Matching a desired volume per atom within crystals that contain oxygen

A volume per atom of 12.748 Å³, within 0.200 Å³, was sought among 10 crystals that contain oxygen by calculating one candidate at a time with RPBE in SIESTA.

The following table gives the known mean atomic mass of every candidate.

```
candidate                  mean atomic mass (u)
SnO2 (P4_2/nmc)                           50.24
ZrSnPb2O6 (P4mm)                          72.03
Na2TaNbO6 (R3)                            41.58
Sc2AlInO6 (R3)                            32.77
BaTiO3 (P4mm)                             46.64
Mg2HfTiO6 (P4/mmm)                        37.10
BaSnO3 (cubic perovskite)                 60.81
Sc2AlGaO6 (R3)                            28.26
TiCdSO2 (P4/mmm)                          44.87
VAlCu4O8 (P2/m)                           32.86
```

Among crystals that contain oxygen, a higher mean atomic mass has been found in earlier results to go mostly with a larger volume per atom, and the choice of candidates was guided accordingly.

A value of 11.712 Å³ was obtained for the first candidate, Sc2AlInO6. A crystal with a higher mean atomic mass was needed after this low value, and Na2TaNbO6, at 41.58 u, was calculated, giving 12.654 Å³. The result matches the target of 12.748 Å³, and the search among the crystals was ended.